Using the unnamed code with r2SCAN, we search for the strain along [110] under uniaxial stress at which RuO2 (rutile) has a volume per atom of 10.445 Å³, to within 0.008 Å³. Runs can be done at 0, +0.75, +1.5 and +2.25 %, but not at any setting in between or beyond.

Our starting point is +2.25 %, which gives 10.547 Å³. The current result is too high. Given that stretching a crystal usually gives it more volume, the setting +1.5 % is the sensible next step, and it yields 10.494 Å³. From a straight line through the two latest results, the target should be reached at about +0.81 %. Running at +0.75 %, the nearest option, gives 10.442 Å³. This lies within the tolerance, and we stop here after three runs.